I want to find which of 9 crystals that contain gallium has a volume per atom of 24.08 Å³, within 0.10 Å³. I calculate the volume per atom one candidate at a time with PBE+D3(BJ) in the unnamed plane-wave code.

For each candidate the table gives the known mean atomic mass.

```json
[
  {"candidate": "GaInSe2", "structure": "Pm", "mean atomic mass (u)": 85.6},
  {"candidate": "GaIn3SeS3", "structure": "Pm", "mean atomic mass (u)": 73.7},
  {"candidate": "AlGa3Te2Se2", "structure": "P3m1", "mean atomic mass (u)": 81.2},
  {"candidate": "GaBAsN", "structure": "P-6m2", "mean atomic mass (u)": 42.4},
  {"candidate": "GaSbTe2S", "structure": "R3m", "mean atomic mass (u)": 95.7},
  {"candidate": "GaInS2", "structure": "R3m", "mean atomic mass (u)": 62.2},
  {"candidate": "Ga4TeSeS2", "structure": "P3m1", "mean atomic mass (u)": 68.7},
  {"candidate": "GaSe", "structure": "P-6m2", "mean atomic mass (u)": 74.3},
  {"candidate": "GaInSe2", "structure": "R3m", "mean atomic mass (u)": 85.6}
]
```

I rely on a trend seen in earlier results for crystals that contain gallium: those with a higher mean atomic mass mostly have a larger volume per atom.

1. For AlGa3Te2Se2, the first candidate, I get 27.24 Å³.
2. Too high, so I move to a lower mean atomic mass and pick Ga4TeSeS2 (68.7 u). The result is 24.21 Å³.
3. To bring the value down I go to a lower mean atomic mass: GaInS2 at 62.2 u gives 23.69 Å³.

The search did not reach 24.08 Å³. Based on what I have computed and on the rule behind the search, the mean atomic mass should be somewhere between 62.2 u and 68.7 u. None of the untested candidates lies in that range. My closest result is 24.21 Å³, which I obtained for Ga4TeSeS2.